The search looks for the biaxial strain in the (0001) plane that brings the density of YbMg2Bi2 (P-3m1) to 6.79 g/cm³ within 0.02 g/cm³, using SevenNet-0 calculations in SevenNet. Runs are possible only at -2.4, -1.2, 0, +1.2 and +2.4 %.

Starting at +1.2 %, the result is 6.82 g/cm³. The current value is too high. Since stretching a crystal usually lowers its density, the next run uses +2.4 %, which gives 6.74 g/cm³. The search ends without a match: the results for +1.2 % and +2.4 %, adjacent settings, lie on either side of 6.79 g/cm³, yet both miss the tolerance. +1.2 % comes closest, giving 6.82 g/cm³. Interpolating linearly between them gives about +1.7 %.